### Required biaxial strain in the (001) plane for a given volume per atom of Mg2Sn (antifluorite)

For Mg2Sn (antifluorite) I looked for the biaxial strain in the (001) plane that gives a volume per atom of 25.5 Å³, accepting a deviation of up to 0.1 Å³. The calculations were done with PBEsol in SIESTA 5.4.2. Runs are available only at -1, 0, +1 and +2 %.

The first run, at +1 %, gives 26.1 Å³. It is known that stretching a crystal usually gives it more volume. The value I have is too high, so I stepped to -1 % on the appropriate side and obtained 25.4 Å³.

The result is within tolerance of the target, so no further runs are needed. Total: two runs. For exactly 25.5 Å³, interpolation between the runs gives roughly -0.71 %.